The target here is a volume per atom of 8.25 Å³ for LiVO2 (R-3m), accepted within 0.01 Å³. Runs at different values of the strain along [0001] under uniaxial stress are calculated with PBEsol in SIESTA until one meets it. The set of settings for which runs can be carried out is fixed to -3, -2, -1 and 0 %.

The first run, at -1 %, gives 8.21 Å³.

The current result is too low. Since stretching a crystal usually gives it more volume, the next setting is chosen on the side that corrects this, which is 0 %. It gives 8.25 Å³.

That is close enough to the target of 8.25 Å³, and the search stops after two runs.